## Finding the volume per atom that gives Ti (fcc) a chosen pressure

The question was at which volume per atom the pressure of Ti (fcc) reached 4.8 GPa, within 0.7 GPa. We answered it with BLYP calculations in the unnamed code. We could run the calculations at 17.111, 17.824, 18.537, 19.25 and 19.963 Å³ and at no other settings.

We started at 17.824 Å³. The result was 0.0 GPa.

The current value was too low. The next step followed from the fact that a smaller volume means a higher pressure. We chose 17.111 Å³. It gave 4.4 GPa.

This was within the tolerance. The search stopped.